## Searching among crystals that contain magnesium for a chosen effective electron mass

Among 12 crystals that contain magnesium, the task is to identify a crystal whose effective electron mass equals 0.25 mₑ within 0.01 mₑ. Each candidate in turn is calculated with LAK in VASP 6.6.1. Structural relaxation had been carried out with r2SCAN before the properties were calculated. Earlier calculations provide the band gap of each candidate, and the table below summarises them.

| candidate | structure | band gap (eV) |
|---|---|---|
| Mg4HgTe5 | I-4 | 2.333 |
| MgZnSiO4 | Cm | 3.217 |
| Sr2MgSn2O7 | P-42_1m | 2.992 |
| Mg4ZrSnO8 | P2/m | 4.502 |
| CaMg2S3O12 | P6_3/m | 6.434 |
| Mg2SiGeSe6 | R3 | 0.864 |
| Na2Mg2SbP | Cm | 1.131 |
| Mg7SeS6 | Imm2 | 4.035 |
| Mg3ScAl3In2O12 | Cm | 4.018 |
| NaMgBO3 | C2/c | 4.751 |
| Mg3Zn5Se8 | Pm | 2.765 |
| Mg8Te7Se | Pmm2 | 3.059 |

Among crystals that contain magnesium, earlier results show that those with a larger band gap mostly also have a larger effective electron mass. This trend guided the choice of candidates.

The first calculation is made for Mg7SeS6 and gives 0.29 mₑ. The value exceeds the target, and the search therefore moves to a smaller band gap. For MgZnSiO4, with a band gap of 3.217 eV, the result is 0.40 mₑ. The result for MgZnSiO4 moved away from the target, contrary to the rule of thumb, which shows that the band gap is not the only factor. The search nevertheless continues. Since the result lies above the target, the next candidate should have a smaller band gap. This is Na2Mg2SbP, with 1.131 eV, and its calculation gives 0.20 mₑ. Since the result lies below the target, the next candidate should have a larger band gap. This is Mg3Zn5Se8, with 2.765 eV, and its calculation gives 0.18 mₑ. The calculation for Mg3Zn5Se8 departs from the expected trend and moves away from the target. This indicates that other factors besides the band gap play a part. The search continues with the remaining candidates. Since the result lies below the target, the next candidate should have a larger band gap. This is Mg8Te7Se, with 3.059 eV, and its calculation gives 0.25 mₑ. This value meets the target within the tolerance, so this crystal is the one being looked for.